# Pressure as a route to a target band gap in B2PN (Amm2)

The question here is the pressure at which B2PN (Amm2) attains a band gap of 0.88 eV, within 0.01 eV, and it is answered by calculations with PBEsol+D3(BJ) in GPAW. Structural relaxation preceded these calculations and was done with r2SCAN+D3(BJ). Runs could be performed at 0, 1, 2 and 3 GPa and at no other settings.

A first calculation at 2 GPa gives 0.74 eV.
The value falls short of the target, and with only one run the direction is unknown. A second run at 0 GPa gives 0.88 eV.
The result falls within the tolerance, which concluded the search.